Which of 12 sheets that contain sulfur has an ionisation energy of 6.1 eV, to within 0.1 eV? We calculate the ionisation energy for one candidate at a time, using HSE06@PBE in GPAW. A separate method, r2SCAN+D3(BJ), was used to relax the crystal structures before these calculations were run. Here is the band gap of each candidate, as found in earlier calculations.

```json
[
  {"candidate": "ZrHfSe2S2", "form": "single layer", "band gap (eV)": 1.599},
  {"candidate": "MoSeS", "form": "4 layers", "band gap (eV)": 1.487},
  {"candidate": "ZrHfSn2S8", "form": "2 layers", "band gap (eV)": 2.194},
  {"candidate": "ZrHf2Te2S4", "form": "2 layers", "band gap (eV)": 1.253},
  {"candidate": "HfS2", "form": "2 layers", "band gap (eV)": 2.159},
  {"candidate": "PtSnSe2S2", "form": "single layer", "band gap (eV)": 2.024},
  {"candidate": "Hg4TeSO8", "form": "single layer", "band gap (eV)": 3.720},
  {"candidate": "ZrSn3S8", "form": "2 layers", "band gap (eV)": 1.768},
  {"candidate": "ZrHf2Se5S", "form": "2 layers", "band gap (eV)": 1.419},
  {"candidate": "ZrHf3Se3S5", "form": "single layer", "band gap (eV)": 1.604},
  {"candidate": "HfPt2S6", "form": "2 layers", "band gap (eV)": 2.229},
  {"candidate": "SiS2", "form": "single layer", "band gap (eV)": 2.792}
]
```

Among sheets that contain sulfur, a larger band gap has mostly gone with a higher ionisation energy in earlier results, and this helps us decide what to try next.

Our first calculation is for HfPt2S6, and it gives 6.7 eV. Too high. Following the rule of thumb, we move to a smaller band gap and try ZrHfSe2S2 (1.599 eV), which gives 6.3 eV. Using a linear estimate from the last two results, the target should lie at a band gap of about 1.284 eV. The nearest candidate left is ZrHf2Te2S4, at 1.253 eV, which gives 5.9 eV. If we draw a straight line through the last two results, the target falls at a band gap of roughly 1.426 eV. The closest remaining candidate is ZrHf2Se5S (1.419 eV), which gives 6.1 eV. The result is near enough to 6.1 eV, and this crystal is the one we wanted.